Tuning the uniaxial stress of CoPtSeO (R3m) by strain along [11-20] under uniaxial stress

At what strain along [11-20] under uniaxial stress does CoPtSeO (R3m) attain a uniaxial stress of -0.547 GPa, to within 0.060 GPa? Calculations with CHGNet 0.3.0 in the chgnet package are used to answer this. Calculations are available only at the following settings: -3, -1.5, +1.5 and +3 %.

At -1.5 %, the initial calculation yields -0.360 GPa. So far the value is too high. It is known that more stretching needs more tensile stress. The search therefore moves to -3 %, and the result is -0.571 GPa. With this result inside the tolerance, the search is complete after two runs.